Search over the pressure for AgPN2 (I-42d), target maximum zone-centre phonon frequency without LO shift 1137.6 cm⁻¹, tolerance 4.0 cm⁻¹. Method r2SCAN, program unnamed. Runs can be set up at 0, 4, 8, 12 and 16 GPa. Intermediate settings are not possible.

Run 1, at 0 GPa, gives 1099.2 cm⁻¹.

The starting setting was the end of the available range, and its value was too low. The search can move in one direction only. Next: 8 GPa, giving 1138.1 cm⁻¹.

That meets the target 1137.6 cm⁻¹ within tolerance. Search stopped after two runs.